The target is a mean nearest-neighbour distance of 2.6995 Å ± 0.0020 Å for HgZnTe2 (R3m). The required biaxial strain in the (11-20) plane is found from Stillinger-Weber runs in LAMMPS. Calculations are available only at -1, 0, +1 and +2 %.

We begin at 0 % and obtain 2.6888 Å. The current value is too low, and stretching a crystal usually moves its atoms apart. The search therefore moves to +2 %, with 2.7095 Å.

The last two results, joined by a straight line, meet the target near +1.0 %. At +1 %, the closest available setting, the value is 2.6990 Å. This is within tolerance, and the search ends.

Below, each run is listed in the order in which it was made.

```
strain (%)	mean nearest-neighbour distance (Å)
0	2.6888
2	2.7095
1	2.6990
```